At what pressure does the maximum zone-centre phonon frequency without LO shift of NiPdSi2 (P4mm) come to 406 cm⁻¹, within 1 cm⁻¹? Calculations with PET-MAD-S 1.6 in UPET 0.3.1 answer this. The available settings are limited to 0, 1.5, 3 and 4.5 GPa.

We start at 0 GPa and get 395 cm⁻¹. The first run already used a setting at one end of the range, and its result came out too low. That leaves only the settings on one side, so the next run uses 3 GPa, which gives 406 cm⁻¹. The result is close enough to the target, so we are done after two runs.